Task: find the biaxial strain in the (100) plane at which the volume per atom of Ga2O3 (C2/m) reaches 11.11 Å³, within 0.02 Å³. Calculations use MACE-MPA-0+D3(BJ) in MACE 0.3.16. Results can be obtained only for 0, +1.5, +3 and +4.5 %.

First run, at +1.5 %: 10.86 Å³. It is known that stretching a crystal usually gives it more volume. The value is too low, so +3 % is the next setting. It gives 10.99 Å³.

The last two points, joined by a straight line, hit the target near +4.4 %. Next run: +4.5 %. Result: 11.12 Å³. The result is close enough to 11.11 Å³. The search ends here, after three runs.